**Finding the biaxial strain in the (0001) plane that gives WMo3S8 (P-6m2) the wanted density**

The density of WMo3S8 (P-6m2) depends on the biaxial strain in the (0001) plane. Target: 5.93 g/cm³, tolerance 0.01 g/cm³. Each run is a PBE+D3(BJ) calculation in VASP. The calculations cover -1, -0.5, 0, +0.5 and +1 %. No other settings are available.

First run, at 0 %: 5.82 g/cm³. It is known that stretching a crystal usually lowers its density. The value is too low, so -0.5 % is the next setting. It gives 5.87 g/cm³. A linear estimate puts the target near -1.10 %. The run at -1 %, the nearest available, gives 5.92 g/cm³. The target was 5.93 g/cm³. This result is within the tolerance, so the search stops.

Run log, in chronological order:

| strain (%) | density (g/cm³) |
|---|---|
| 0 | 5.82 |
| -0.5 | 5.87 |
| -1 | 5.92 |